Which value of the strain along the line at right angles to a shortest lattice vector under uniaxial stress gives ZrHfBr2N2 (single layer) the wanted mean nearest-neighbour distance

The aim was a mean nearest-neighbour distance of 2.3819 Å for ZrHfBr2N2 (single layer), within 0.0010 Å, by varying the strain along the line at right angles to a shortest lattice vector under uniaxial stress. Calculations used PET-MAD-S 1.6+D3(BJ) in UPET 0.3.1. Only 0, +1.5, +3 and +6 % are available as settings for the runs.

A first calculation at 0 % yields 2.3857 Å. An extreme setting was tried first. It gave a value that was too high, which left settings on one side only. The second run, with +3 %, gave 2.3781 Å. A straight line through the last two runs reaches the target at about +1.5 %. The nearest available setting is +1.5 %, which gives 2.3823 Å. This lies within the tolerance, which ends the search after three runs.

Each run from the steps above is given in the table below, in the order performed.

```
strain (%)  mean nearest-neighbour distance (Å)
0                                        2.3857
3                                        2.3781
1.5                                      2.3823
```